The aim is to find the biaxial strain in the (0001) plane at which the band gap of CdGeSb2Te5 (P3m1) reaches 0.29 eV, within 0.01 eV. Calculations with LDA in GPAW with local orbitals answer this. The atomic positions and cell shapes were taken from a prior rev-vdW-DF2 relaxation. Only the settings -2, 0, +1 and +2 % were available for the runs.

The first run, at 0 %, gives 0.15 eV. The value falls short of the target. A second run at +2 % is needed to find the direction. It yields 0.29 eV. The result is within the tolerance. No further runs are needed.